Finding the share of Ga replaced by Al that gives Ga2O3 (C2/m) the right formation energy

At what share of Ga replaced by Al does Ga2O3 (C2/m) arrive at a formation energy of -2.077 eV/atom, give or take 0.060 eV/atom? The search below answers this with PBE calculations in Quantum ESPRESSO. Because runs can only be performed at 0, 25, 50, 75 and 100 %, the question comes down to choosing among these settings.

A first calculation at 50 % yields -2.375 eV/atom.

That is too low, but a single run does not reveal which way to go, so a second run follows at 75 %. It gives -2.665 eV/atom.

Fitting a straight line to the last two points puts the target near 24 %. At 25 %, the nearest setting available, the result is -2.107 eV/atom.

This result is close enough to the target of -2.077 eV/atom, and the search stops.

Gathered in one place, the runs look like this, listed from first to last.

| share replaced (%) | formation energy (eV/atom) |
|---|---|
| 50 | -2.375 |
| 75 | -2.665 |
| 25 | -2.107 |